A screen of crystals that contain scandium for a desired Fermi velocity

Calculations with WC in Quantum ESPRESSO 7.5 are used to search 8 crystals that contain scandium for one whose Fermi velocity comes to 2.935 ×10⁵ m/s, allowing a deviation of 0.100 ×10⁵ m/s, with one candidate calculated at a time. Before these calculations were carried out, the crystal structures had been relaxed with a different method, PBEsol. For all candidates the mean atomic mass is known in advance, as the following table shows.

```
candidate         mean atomic mass (u)
Sc2ZnSi (P4/mmm)                    46
ScAu2 (I4/mmm)                     146
ScAg2 (I4/mmm)                      87
Li2Sc (I4/mmm)                      20
MgScGe2 (Amm2)                      54
ScCu2 (I4/mmm)                      57
CuScO2 (P-6m2)                      35
LuScPCl (R3m)                       72
```

Previous results for crystals that contain scandium suggest a common trend: where the mean atomic mass is higher, the Fermi velocity is mostly higher as well, and the search draws on this. The search begins with MgScGe2, whose Fermi velocity comes out as 4.342 ×10⁵ m/s. Because the value exceeds the target, Li2Sc is tried next, since its mean atomic mass of 20 u is lower. It returns 2.644 ×10⁵ m/s. Drawing a straight line through the two most recent results places the target near a mean atomic mass of 26 u, so CuScO2, the closest of those left at 35 u, is calculated next and yields 2.171 ×10⁵ m/s. With CuScO2, the result moves away from the target rather than towards it, indicating that the mean atomic mass is not the whole story. The search continues with the remaining candidates. With the value too low, the next choice is Sc2ZnSi, which has a higher mean atomic mass of 46 u and gives 2.944 ×10⁵ m/s. It follows that this is the crystal being looked for, found after four runs.